## Searching crystals of three elements for a target effective hole mass

Which of 13 crystals of three elements has an effective hole mass of 1.883 mₑ, to within 0.070 mₑ? We calculate the effective hole mass one candidate at a time with r2SCAN+D3(BJ)-ATM in the unnamed plane-wave code. The band gap of each candidate is known from previous calculations and is given in the table.

| candidate | band gap (eV) |
|---|---|
| NbCu3Se4 (P-43m) | 1.53 |
| GaIn3Se4 (Cm) | 0.87 |
| GeBiTe3 (P-31m) | 0.59 |
| ZrHf3O8 (P1) | 4.67 |
| B6PN5 (Cm) | 1.62 |
| Bi4Se3O3 (C2) | 1.01 |
| In4As3P (Cmm2) | 0.37 |
| GaIn5N6 (P31m) | 0.32 |
| Al2SbAs (P3m1) | 1.03 |
| GaInF6 (R-3) | 5.55 |
| SrCa2As2 (P-3m1) | 1.89 |
| CdSn2O3 (C2/m) | 1.45 |
| AsPO4 (Cmcm) | 1.63 |

The choice is guided by a trend seen in earlier results for crystals of three elements: a larger band gap mostly means a larger effective hole mass.

We start with GaIn3Se4, which gives 0.247 mₑ. The result is below the target. Next is GaInF6, with a larger band gap of 5.55 eV, which gives 3.090 mₑ. We need a lower value, so we choose ZrHf3O8 with its smaller band gap of 4.67 eV. It gives 1.921 mₑ. This is the crystal we were after, which ends the search after three runs.